The question is simple to state: what biaxial strain in the (001) plane gives ZnCdCu4Sn2S8 (C2) an in-plane stress of 2.505 GPa, to within 0.300 GPa? Calculations with r2SCAN in VASP provide the answer. The settings at which I am able to carry out runs are -2, -1, +1 and +2 %.

I begin at +1 %, which gives 1.252 GPa.

My result is too low at this point. Since more stretching needs more tensile stress, the next setting should be +2 %. It gives 2.485 GPa. This is within the tolerance, so the search ends here.